### What biaxial strain in its plane brings HfSnTe2Se2 (single layer) to the wanted mean nearest-neighbour distance

We look for the biaxial strain in its plane that brings the mean nearest-neighbour distance of HfSnTe2Se2 (single layer) to 2.723 Å, allowing a deviation of 0.001 Å. Each run uses PBEsol in VASP. Keep in mind that the crystal can be computed at -1, -0.5, 0, +0.5 and +1 % only.

The first run, at 0 %, gives 2.726 Å. It is known that stretching a crystal usually moves its atoms apart. Since the value so far is too high, this points the search toward -0.5 %, and that setting gives 2.723 Å. This is within the tolerance of the target, so the search ends here.